This entry searches 16 crystals that contain fluorine for a band gap of 4.926 eV, within 0.300 eV. Each candidate is calculated in turn with WC in Quantum ESPRESSO 7.5. All calculations start from structures that had been relaxed with PBE. The mean atomic mass is available for all candidates before the search. The list follows.

```
candidate           mean atomic mass (u)
AgF (rock salt)                       63
MgPbF4 (Pmn2_1)                       51
Rb2CrHgF6 (Fm-3m)                     54
CsTlAs2F12 (P-1)                      45
Cd3Br2Cl2F2 (Fmmm)                    67
Ca3MgF8 (Pm-3m)                       25
Cs2GaTlI3F3 (R3m)                     98
Rb2CrAgF6 (Fm-3m)                     44
RbAsF6 (R-3)                          34
MgF2 (fluorite)                       21
Cs2HF (R-3m)                          71
Cs2GaTlCl3F3 (R3m)                    70
K2NaWF6 (Fm-3m)                       40
SrMgF4 (Pmn2_1)                       31
K2Au2I3F3 (Fmm2)                      91
CaF2 (fluorite)                       26
```

For crystals that contain fluorine, the band gap mostly falls as the mean atomic mass rises. Earlier results show this. The choice of the next candidate follows it.

K2Au2I3F3 is calculated first. It gives 0.349 eV. The value falls short. Moving to a lower mean atomic mass, the next candidate is MgPbF4 (51 u). It gives 4.435 eV. A linear estimate from the last two results gives a mean atomic mass of about 46 u. The closest remaining candidate is CsTlAs2F12, at 45 u. The result is 4.787 eV. The search ends with this crystal, after three runs. Its result is within the tolerance.